### Share of Ti replaced by Ge needed for a chosen lattice parameter c in Ti2N2O (Cmc2_1)

I want the share of Ti replaced by Ge at which the lattice parameter c of Ti2N2O (Cmc2_1) reaches 5.47 Å, within 0.01 Å. I calculate it with MACE-MPA-0 in MACE. I can only run the calculation at 0, 25, 50, 75 and 100 %.

The first run, at 75 %, gives 5.22 Å.

The value is too low, and one run gives no direction. Second run at 50 %: 5.30 Å.

Right direction, but not far enough. I go on to 25 %. It gives 5.39 Å.

A straight line through the last two runs reaches the target at about 3 %. The nearest setting available is 0 %, which gives 5.47 Å.

That is within the tolerance, so I stop here.